### The net spin moment per atom across crystals that contain iron and the choice of a candidate

The task is to identify, among 14 crystals that contain iron, a crystal whose net spin moment per atom equals 1.77 μB within 0.06 μB. Calculations are performed with PBEsol in VASP 6.6.1 for one candidate at a time.

The following table lists the density of states near the Fermi level of each candidate, as known from earlier calculations.

| candidate | structure | DOS within 0.2 eV of the Fermi level (states/eV per atom) |
|---|---|---|
| FeCo2Se4 | C2/m | 0.67 |
| FeCo2Ni3 | P4mm | 1.10 |
| Fe4CoPd5 | P4/mmm | 0.78 |
| Fe3Pd | R-3m | 0.95 |
| Fe3Co3PtW | P-4m2 | 0.97 |
| FeCu2SnS4 | I-42m | 0.40 |
| GaFe2Pt | F-43m | 0.50 |
| AlFe3H | Pm-3m | 0.74 |
| Fe2Co2Ni | I4mm | 1.25 |
| Fe4Ni5Pt | P2/m | 0.78 |
| FeNi2Pt2 | R-3m | 1.15 |
| FeB2 | P6/mmm | 0.65 |
| MnFeCo2Pd4 | Pmm2 | 0.78 |
| MnFe3 | Pmma | 1.15 |

The choice of candidate follows a trend seen in earlier results for crystals that contain iron: where the density of states near the Fermi level is higher, the net spin moment per atom is mostly larger as well.

1. For FeCu2SnS4, with which the search opens, the result is 0.47 μB.
2. The result is below the target, so we continue with Fe3Co3PtW, a candidate with a higher density of states near the Fermi level (0.97 states/eV per atom), and obtain 1.14 μB.
3. This is too low, so the next candidate should have a higher density of states near the Fermi level. We choose Fe2Co2Ni, whose density of states near the Fermi level is 1.25 states/eV per atom, and obtain 1.83 μB.

Since the value falls inside the tolerance, the search ends here with this crystal as the one sought.